For LiH (rock salt), we want an ionisation energy of 4.17 eV (within 0.01 eV) and ask which thickness of a film with (110) faces gives it. Calculations with PBE+D4 in CP2K 2026.2 were used to find out. The runs were limited to 4.2, 7, 9.8 and 12.6 Å, so no other settings were available to us.

We started at 12.6 Å and got 4.30 eV. The value from the first run, at the extreme setting, was too high. With only one direction left to go, we moved on to 7 Å. This run gave 4.17 eV. We stopped here, since this result is within the tolerance. In total the search took two runs.